The question was which of these 13 films with (010) faces has an ionisation energy of 6.692 eV, give or take 0.100 eV. I ran the candidates one by one with PBEsol in VASP 6.6.1. I didn't relax the structures with the method used here. They had been relaxed with PBE beforehand. From earlier calculations, the candidates have the following band gaps.

| candidate | crystal structure | film | band gap (eV) |
|---|---|---|---|
| ZnWO4(010) | P2/c | 11.6 Å | 2.872 |
| SiGeO4(010) | P2_12_12 | 9.4 Å | 2.996 |
| GeSnO4(010) | Cmmm | 13.3 Å | 0.801 |
| TiO2(010) | Pnma | 3.8 Å | 3.512 |
| SiO2(010) | Pna2_1 | 10.7 Å | 3.591 |
| HfSnO4(010) | Cmmm | 6.9 Å | 2.524 |
| GeSnTeS(010) | Cm | 6.3 Å | 0.509 |
| SnO2(010) | – | 12 Å, O at the surface | 0.867 |
| TaAlO4(010) | Pbcn | 17.1 Å | 3.174 |
| SiGeN2O(010) | Cc | 11.4 Å | 2.318 |
| Ge2TeS(010) | Cm | 6.0 Å | 0.792 |
| Ga2S3(010) | Cc | 13.1 Å | 1.663 |
| TlAgTe(010) | Pnma | 9.9 Å | 1.195 |

Earlier results help here. For films with (010) faces, those with a larger band gap mostly show a higher ionisation energy. So the band gap guides the search.

First up was TlAgTe(010). The result was 4.781 eV. The value was too low, so the next candidate needed a larger band gap. SiGeO4(010) has 2.996 eV. Its result was 7.451 eV. A straight line through the last two results puts the target at a band gap of about 2.484 eV. Of those left, HfSnO4(010) comes nearest, at 2.524 eV. It gave 7.581 eV. With HfSnO4(010) the result moved the wrong way. So band gap isn't the only factor. I continued from there. Since the value exceeds the target, the next candidate should have a smaller band gap. The calculation for Ga2S3(010), whose band gap is 1.663 eV, gives 6.148 eV. Drawing a straight line through the last two points gives a band gap of roughly 1.990 eV. SiGeN2O(010), at 2.318 eV, is the nearest one left. It gave 6.642 eV. This one fits, so I stopped here.